## Finding the biaxial strain in the (001) plane that gives ScHf3Ti4Si8 (Pm) a wanted mean nearest-neighbour distance

The task: find the biaxial strain in the (001) plane at which ScHf3Ti4Si8 (Pm) has a mean nearest-neighbour distance of 2.5424 Å, to within 0.0010 Å. Each run is a PET-OMat-S calculation in UPET 0.3.1. Only the settings 0, +0.8, +1.6 and +2.4 % are available for runs.

At 0 %, the first result is 2.5333 Å. The value is too low. Since stretching a crystal usually moves its atoms apart, the next setting to try is +1.6 %, which gives 2.5490 Å. A linear estimate from the last two runs points to about +0.93 %, so we run at +0.8 %, the closest setting, and get 2.5419 Å. The result is within the tolerance, so no more runs are needed. The search took three runs.